The change in volume per atom of TaNb4N5 (R-3m) is to be brought to -3.3 %, within 0.2 %, by a suitable choice of pressure. The calculations use r2SCAN+rVV10 in VASP 6.6.1. Calculations can be run only at the settings 4, 8, 12 and 16 GPa, so the answer has to be taken from among these values.

The search starts at 4 GPa, with a result of -1.2 %.

The first run used a setting at one end of the available range, and its result was too high. Only settings on one side of it remain, so the next run uses 12 GPa, which gives -3.4 %. This is within the tolerance of the target, so the search ends after two runs.